**The strain along [0001] under uniaxial stress at which AlGa2P3 (P3m1) attains a given mean nearest-neighbour distance**

The question is at which strain along [0001] under uniaxial stress the mean nearest-neighbour distance of AlGa2P3 (P3m1) reaches 2.3632 Å, within 0.0008 Å. Calculations with PET-OMAD-S in UPET 0.3.1 answer it. No settings other than -2, -1, 0, +1 and +2 % were accessible to the calculations.

At -2 %, the first run yields 2.3371 Å. The value so far is too low. Since stretching a crystal usually moves its atoms apart, the next setting is 0 %, which gives 2.3577 Å.

A linear estimate from the last two runs puts the target near +0.5 %. The closest setting available is +1 %, which gives 2.3613 Å. The step moved toward the target without reaching it. Going further, to +2 %, gives 2.3634 Å. This is close enough to the target, and four runs suffice.